Using MACE-MPA-0 in MACE, I calculate the Debye temperature of 11 crystals of space group I4/mmm that contain palladium one by one until one comes to 426 K, within 8 K. Before starting, I list the volume per atom of the candidates, which earlier calculations have already provided.

```json
[
  {"candidate": "FeCo2Pd2", "volume per atom (Å³)": 13.21},
  {"candidate": "Co4Pd", "volume per atom (Å³)": 11.91},
  {"candidate": "Fe12PdPt3", "volume per atom (Å³)": 13.06},
  {"candidate": "Ni2Pd", "volume per atom (Å³)": 12.52},
  {"candidate": "K2PdF4", "volume per atom (Å³)": 17.85},
  {"candidate": "TaPd3", "volume per atom (Å³)": 15.54},
  {"candidate": "BaCaPd4As4", "volume per atom (Å³)": 20.75},
  {"candidate": "PrPd2Sb2", "volume per atom (Å³)": 23.00},
  {"candidate": "CuPdSn", "volume per atom (Å³)": 17.20},
  {"candidate": "Co3Pd2", "volume per atom (Å³)": 12.93},
  {"candidate": "MnCo5Pd2", "volume per atom (Å³)": 12.45}
]
```

I choose the candidates using a trend from earlier results: among crystals of space group I4/mmm that contain palladium, the Debye temperature is mostly lower where the volume per atom is larger.

My first calculation is for Ni2Pd, which gives 411 K.

The result is below the target. I therefore choose Co4Pd, with a smaller volume per atom of 11.91 Å³, and get 454 K.

I need a lower value, so I go to a crystal with a larger volume per atom. For MnCo5Pd2, with 12.45 Å³, I get 430 K.

This is the crystal I was after, which ends the search.